At what pressure does the mean nearest-neighbour distance of BN (zinc blende) reach 1.5382 Å, within 0.0010 Å? We answer this with calculations using PBEsol in Quantum ESPRESSO. Only the following settings are available for runs: 0, 5, 10 and 20 GPa.

Starting at 0 GPa, we find 1.5620 Å.
Our current result is too high. We know that pressure usually brings the atoms closer together, and this tells us to move to 5 GPa. There the value is 1.5554 Å.
The linear estimate from the last two runs is about 18.0 GPa. The nearest setting we can use is 20 GPa, and it yields 1.5375 Å.
This result is close enough to the target of 1.5382 Å, and we stop here after three runs.